# Finding a crystal with the right maximum zone-centre phonon frequency without LO shift among crystals of space group P4/mmm

Our goal is to find, among 14 crystals of space group P4/mmm, a crystal with a maximum zone-centre phonon frequency without LO shift of 214 cm⁻¹, to within 20 cm⁻¹. The maximum zone-centre phonon frequency without LO shift is calculated with r2SCAN in VASP, one candidate at a time.

Here is the mean atomic mass of each candidate, known before the search starts.

```
candidate,mean atomic mass (u)
Ga2PN,46.1
La2CuAu,134.6
Hf2CN,95.7
NiPd2Sn,97.6
Al2Pt,83.0
TiPbTeO2,82.9
FeNiSi4,37.8
TiTaCN,63.7
NiPt2Sn,141.9
Zr2CN,52.1
NbAlCo2,59.4
CdPbSe2,119.4
GaSnTe2,110.9
YSc2InN4,43.7
```

Earlier results for crystals of space group P4/mmm show that those with a higher mean atomic mass mostly have a lower maximum zone-centre phonon frequency without LO shift, and we use this to guide the choice.

First up is CdPbSe2, with a maximum zone-centre phonon frequency without LO shift of 118 cm⁻¹. As the result falls short of the target, NiPd2Sn, with a lower mean atomic mass of 97.6 u, is calculated next and gives 217 cm⁻¹. That matches the target of 214 cm⁻¹, and we can stop after two runs.